Searching crystals that contain germanium for a given effective hole mass

To find a crystal with an effective hole mass of 1.30 mₑ, within 0.10 mₑ, candidates from a set of 10 crystals that contain germanium are calculated one by one. The calculations use mBJ in VASP. Structural relaxation was done beforehand with PBEsol, and the values here were calculated on those structures.

Previous calculations provide the minimum direct gap of each candidate. They are summarised in the table below.

| candidate | minimum direct gap (eV) |
|---|---|
| GePbSeS (R3m) | 0.5 |
| SiGe2SnO8 (C2) | 5.1 |
| Zn2SiGeN4 (Pc) | 4.0 |
| TiGeO3 (P4mm) | 3.1 |
| K3LiGe4 (Pnma) | 1.8 |
| Ge6Te2Se3S (Pm) | 0.4 |
| HfGe5N8 (R-3m) | 2.1 |
| Hf5GeN8 (Pm) | 2.3 |
| HfSiGeSnO8 (I-4m2) | 4.6 |
| Si2GeSnO8 (Pm) | 4.0 |

Among crystals that contain germanium, earlier results suggest that a larger minimum direct gap mostly goes with a larger effective hole mass. The search uses this to choose the next candidate. The first candidate is HfGe5N8, and its effective hole mass comes out as 0.58 mₑ. That is below the target. The next candidate therefore has a larger minimum direct gap: TiGeO3, at 3.1 eV, which gives 0.73 mₑ. The last result is too low, so a crystal with a larger minimum direct gap is next: Zn2SiGeN4, whose minimum direct gap is 4.0 eV. It gives 1.25 mₑ. This crystal meets the target of 1.30 mₑ, which ends the search.